For AlGa4As4P (R3m), the biaxial strain in the (0001) plane giving a strain normal to the plane of 0.9 % (within 0.2 %) is determined by a series of SevenNet-0+D3(BJ) runs in SevenNet 0.13.0. Calculations are available for -2, -1, +1 and +2 % only.

Starting at +2 %, a value of -1.5 % is obtained. The result is too low, and a crystal that is stretched in a plane usually gets thinner across it. The next setting is therefore +1 %, for which -0.8 % is obtained. A linear estimate from the last two runs places the target at about -1.4 %, so the nearest available setting, -1 %, is used. It gives 0.8 %. The target is thus met within the tolerance after three runs.